Which of 10 crystals of space group P4/mmm that contain hydrogen has a band gap of 1.754 eV, within 0.100 eV? Runs with PBEsol in VASP test one candidate at a time. Earlier calculations give the mean nearest-neighbour distance of each candidate. The table lists them.

```
candidate  mean nearest-neighbour distance (Å)
MgAlHC                                  2.1368
LiNiH2                                  1.8159
ZrTiH4                                  1.9397
SrCaLi2H6                               1.9693
HfTiH4                                  1.9433
K2HI                                    3.3294
YH2F                                    2.1249
Rb4HCl3                                 3.1593
LaH2F                                   2.2987
Cd2AsH                                  2.3586
```

For crystals of space group P4/mmm that contain hydrogen, earlier results link mean nearest-neighbour distance and band gap. A larger mean nearest-neighbour distance mostly comes with a larger band gap. The choice below follows this.

Start with HfTiH4. The run gives 0.000 eV. Below the target. Next candidate: Cd2AsH, with a larger mean nearest-neighbour distance of 2.3586 Å. Result: 0.000 eV. This is too low. The next choice is Rb4HCl3, whose mean nearest-neighbour distance is larger, at 3.1593 Å. It gives 3.101 eV. Result: no match found. The target was 1.754 eV. The search rule and the completed runs place the expected mean nearest-neighbour distance between 2.3586 Å and 3.1593 Å. None of the remaining candidates falls in that interval. Closest value: 3.101 eV, for Rb4HCl3.